Target: a strain normal to the plane of 0.6 % for SiGe (Cm), within 0.1 %. The setting varied is biaxial strain in the (001) plane, and the strain normal to the plane is calculated with PBE using GPAW. Runs are available only at -1.6, -0.8, +0.8 and +1.6 %.

Run 1 was made at -0.8 % and gave 0.3 %.
So far the value is too low, and a crystal that is stretched in a plane usually gets thinner across it. On that basis -1.6 % is next. Outcome: 0.6 %.
That is within tolerance of the target, so the search stops here.